At what pressure does the lattice parameter a of BaZrSeO2 (P4/mmm) reach 4.27 Å, to within 0.01 Å? We answer this with calculations using r2SCAN in the unnamed code. We can carry out runs at 0, 2.5, 5 and 10 GPa and at no other settings.

Our first calculation is made at 10 GPa. It gives 4.20 Å. So far the value is too low. Physics gives a clear hint here: pressure usually shortens the lattice parameters. Following that hint, we move to 5 GPa and obtain 4.24 Å. We moved in the right direction, but too little. The next run, further on at 2.5 GPa, gives 4.27 Å. The search is finished, since this value is close enough to 4.27 Å. It took three runs.